Target: a volume per atom of 11.785 Å³ (tolerance 0.020 Å³) for HfTa2C3 (C2/m), adjusted through the strain along [010] under uniaxial stress. Method: PBE, VASP. The computed settings are restricted to -3, -1.5, 0, +1.5 and +3 %.

The first run, at 0 %, gives 11.601 Å³.
Because stretching a crystal usually gives it more volume and the present value is too low, setting +1.5 % was taken next. It gave 11.696 Å³.
A straight line through the last two runs reaches the target at about +2.9 %. The nearest available setting is +3 %, which gives 11.793 Å³.
This meets the target within the tolerance, so the search terminates.